## Finding the strain along [110] under uniaxial stress that gives YSc2InN4 (I-4m2) a chosen minimum direct gap

We want to find the strain along [110] under uniaxial stress at which YSc2InN4 (I-4m2) has a minimum direct gap of 0.665 eV, with a tolerance of 0.008 eV. To do this, we run PBE calculations in FLEUR MaX-R8.1 at several settings. Before these calculations, the structures had been relaxed with another method, PBEsol. The calculations can only be run at the following settings: -3, -2, -1 and 0 %.

Our first calculation is at −1 %. The result is 0.718 eV.

The result lies above the target, but from a single run the right direction is unknown. A run at −2 % gives 0.666 eV. That is close enough to the target of 0.665 eV, and no further runs were needed. In total the search took two runs.